At which biaxial strain in its plane does the work function of TiSnSe4 (single layer) come to 5.826 eV, within 0.010 eV? We answer this with LDA calculations in CP2K. The available settings are limited to -1.5, -0.75, 0, +0.75 and +1.5 %.

The first run, at -1.5 %, gives 5.640 eV. Since the first run, at an extreme setting, came out too low, settings on only one side are left. Next: 0 %, giving 5.769 eV.

By a straight line through the last two points, the target lies near +0.66 %. At +0.75 %, the closest available, the result is 5.827 eV. The target, 5.826 eV, is met within tolerance. Search complete.